At what biaxial strain in the (110) plane does InP (zinc blende) get a strain normal to the plane of 1.4 %, within 0.1 %? Calculations with r2SCAN in the unnamed code answer that. Keep in mind that calculations could only be done for -2, -1, +1 and +2 %.

First try: +2 %, which gives −1.3 %. So far the result is too low, and a crystal that is stretched in a plane usually gets thinner across it. That points to +1 %, and running it gave −0.7 %. The last two results, joined by a straight line, hit the target at roughly −2.5 %. So next is −2 %, giving 1.5 %. Close enough: the result is within tolerance, and three runs were needed in total.